Using SIESTA with PBEsol, runs at several settings were made to find the biaxial strain in the (10-10) plane at which the volume per atom of NaNbS2 (P6_3/mmc) is 17.2 Å³, within 0.1 Å³. Only the settings -3, -1.5, 0, +1.5 and +3 % were available for the runs.

I started with a run at 0 %, which gives 17.6 Å³. It is known that stretching a crystal usually gives it more volume. As the current value was too high, this pointed towards −3 %, and that run returned 16.9 Å³. A straight line through the last two runs reaches the target at about −1.7 %, so the next run was made at the nearest available setting, −1.5 %, which gives 17.2 Å³. As this falls within the allowed deviation from 17.2 Å³, the search stopped here, having taken three runs in total.